**Target volume per atom of ScGaInN3 (P3m1): determination of the biaxial strain in the (0001) plane**

At which biaxial strain in the (0001) plane does the volume per atom of ScGaInN3 (P3m1) reach 11.45 Å³, within 0.02 Å³? Calculations with PBEsol in VASP answer this. Calculations are available only at 0, +0.75, +1.5 and +2.25 %.

At 0 %, the first result is 11.06 Å³. Because stretching a crystal usually gives it more volume, a value that is too low calls for a move to +0.75 %. That setting gives 11.19 Å³.

A linear estimate from the last two runs puts the target near +2.25 %. The closest setting available is +2.25 %, which gives 11.44 Å³. The result is within the tolerance, so the search stops here, after three runs.